TiO2 (Pnma): the thickness of a film with (001) faces is sought at which the band gap equals 3.010 eV within 0.004 eV. Runs use r2SCAN in VASP 6.6.1. The available settings are limited to 4.5, 9, 13.5 and 18 Å.

The first run, at 18 Å, gives 3.026 eV. Run one sat at the edge of the available settings and came out too high. With one side left to search, 9 Å is next. Result: 2.998 eV. Target between 9 Å and 18 Å. Intermediate run at 13.5 Å: 3.008 eV. The result lies within tolerance. Total: three runs.